Using PET-MAD-S 1.6 in UPET 0.3.1, we search for the biaxial strain in the (110) plane that gives TiTaRu2 (P4/mmm) a density of 11.583 g/cm³, within a tolerance of 0.030 g/cm³. Only the settings -2, -1, 0, +1 and +2 % can actually be computed here.

The first run, at 0 %, gives 11.727 g/cm³. We are too high at the moment. Recall that stretching a crystal usually lowers its density. Following that, we try +2 % next, which gives 11.468 g/cm³. A linear estimate from the last two points puts the target near +1.1 %, so we run at +1 %, the closest setting, and get 11.593 g/cm³. That is within the tolerance, so the search ends here after three runs.